The aim here is to find the biaxial strain in the (001) plane at which ZrO2 (I4_1/amd) attains a maximum zone-centre phonon frequency without LO shift of 587.47 cm⁻¹, to within 3.00 cm⁻¹. The answer comes from calculations with PBEsol, run in the unnamed plane-wave code. Within this study, a crystal can be computed at -1, 0, +1 and +2 % only.

An initial run is made at 0 %, and it gives 612.54 cm⁻¹. Because the value is above the target and its trend is not yet known, the next run is placed at +2 %. It gives 565.45 cm⁻¹. A straight line through the last two runs reaches the target at about +1.1 %. The nearest available setting is +1 %, which gives 589.21 cm⁻¹. The result falls within the tolerance, which concludes the search.